## Finding a crystal with a chosen band gap among crystals that contain boron

A band gap of 1.653 eV, to within 0.200 eV, is sought among 12 crystals that contain boron. Each candidate in turn is calculated with LDA in FLEUR. The geometries were taken from an earlier relaxation with r2SCAN+rVV10. The table below gives the known mean atomic mass of each candidate.

```
candidate,structure,mean atomic mass (u)
BS,wurtzite,21.44
InB2N3,Fmm2,29.74
GaBPN,P3m1,31.38
InBN2,P-6m2,38.41
BN,NiAs type,12.41
Ga3B3AsN5,P3m1,32.21
BP,R3m,20.89
B2PN,P-6m2,16.65
BN,P-6m2,12.41
AlB2N3,Fmm2,15.10
BN,zinc blende,12.41
GaBAsP,R3m,46.61
```

In earlier results for crystals that contain boron, a smaller band gap was mostly found where the mean atomic mass was higher. This relation, limited to crystals that contain boron, is used to select candidates.

Beginning with B2PN, the result is 0.380 eV.

The result is below the target, which points to a crystal with a lower mean atomic mass. BN (NiAs type), whose mean atomic mass is 12.41 u, gives 1.678 eV.

Being within the tolerance, this crystal satisfies the search, and no further candidates are examined.